Which share of B replaced by Ga gives InBSb2 (P3m1) a volume per atom of 26.5 Å³, within 0.3 Å³? We address this with LDA calculations in SIESTA. Calculations are available only at 0, 25, 50, 75 and 100 %.

We begin with 100 %, which gives 30.9 Å³. The first run used a setting at one end of the range and gave a value that is too high. Only settings on one side remain. The next run therefore uses 50 %, which gives 28.0 Å³.

A linear estimate places the target near 24 %. The closest available setting is 25 %. The run gives 26.5 Å³. It matches 26.5 Å³ within the tolerance. The search ends after three runs.